The task is to find, among 13 antimony-doped crystals, a crystal whose change in volume per atom is 2.40 % to within 0.20 %. Each candidate is calculated separately using VASP 6.6.1 with r2SCAN.

Here are the known values of the distance to the site's neighbours for the candidates, taken from earlier calculations.

```
candidate   crystal structure                      defect  mean distance to neighbours (Å)
Ru                        hcp  Sb-doped, cell of 36 atoms                             2.75
Sc5Pb3               P6_3/mcm  Sb-doped, cell of 32 atoms                             3.18
Mg2Pb4SeS5               P3m1  Sb-doped, cell of 36 atoms                             2.88
MgCd3O4                  Amm2  Sb-doped, cell of 32 atoms                             2.11
GeSiC2                  P-4m2  Sb-doped, cell of 32 atoms                             2.09
Pb2SeS                 P4/nmm  Sb-doped, cell of 32 atoms                             3.10
BaTiB2O6                  R-3  Sb-doped, cell of 40 atoms                             2.09
Cs2ZrI6                 Fm-3m  Sb-doped, cell of 36 atoms                             2.94
Al2GaAs3                 P3m1  Sb-doped, cell of 24 atoms                             2.59
NbH                    I4/mmm  Sb-doped, cell of 32 atoms                             2.25
Mg4ZnO5                  R-3m  Sb-doped, cell of 40 atoms                             2.31
Zn2Sn3O8               P6_3mc  Sb-doped, cell of 26 atoms                             2.18
CdAg2GeTe4              I-42m  Sb-doped, cell of 32 atoms                             2.87
```

I used a trend from earlier results for antimony-doped crystals. Those with a larger distance to the site's neighbours mostly have a smaller change in volume per atom.

I started with Sb-doped Zn2Sn3O8. Its change in volume per atom comes out as 4.93 %. The value is above the target. I therefore chose Sb-doped Ru, with its larger distance to the site's neighbours of 2.75 Å, and got 1.25 %. A straight line through the last two results puts the target at a distance to the site's neighbours of about 2.57 Å. Of the remaining candidates, Sb-doped Al2GaAs3 comes nearest (2.59 Å), and it gives 2.10 %. Since the result is too low, I moved to Sb-doped Mg4ZnO5, whose distance to the site's neighbours is smaller at 2.31 Å. The result is 4.33 %. After four runs, I have not found the crystal I was looking for. From the results so far and the rule behind the search, it should have a distance to the site's neighbours between 2.31 Å and 2.59 Å, but none of the candidates I have not yet tried falls in that range. The closest result was that of Sb-doped Al2GaAs3, at 2.10 %.